**Finding the strain along [001] under uniaxial stress at which Hf2Sn2SeS7 (Cm) reaches a target volume per atom**

Which strain along [001] under uniaxial stress gives Hf2Sn2SeS7 (Cm) a volume per atom of 23.895 Å³, within 0.020 Å³? Runs with r2SCAN in VASP are carried out until this is settled. Runs are available at 0, +1, +2 and +3 % and at no other settings.

We begin at +1 % and obtain 23.970 Å³. Because the current value is too high and stretching a crystal usually gives it more volume, the setting is moved accordingly. The run at 0 % gives 23.851 Å³. The results for the neighbouring settings 0 % and +1 % enclose the target of 23.895 Å³, but both miss the tolerance. Of the two, 0 % is closer, at 23.851 Å³. A linear fit between them suggests that the target would be met at about +0.4 %.